The aim is to identify the pressure for which La2MgTiO6 (P2_1/c) exhibits an effective electron mass of 2.01 mₑ within 0.02 mₑ. The calculations employ PBE as implemented in VASP. Runs could be performed exclusively at 0, 3, 6, 9 and 12 GPa, and no intermediate settings were considered.

An initial calculation at 0 GPa yields 2.23 mₑ.

A result that is too high at the outermost setting leaves only one direction open. The subsequent run therefore used 6 GPa, for which the value was 2.06 mₑ.

A linear estimate from the last two runs gives about 7.8 GPa. The nearest setting that can be used is 9 GPa, yielding 2.00 mₑ.

This value lies within the tolerance, and the search therefore ends after three runs.

The runs described above are listed below in the order in which they were carried out.

```
pressure (GPa)  electron mass (mₑ)
0                             2.23
6                             2.06
9                             2.00
```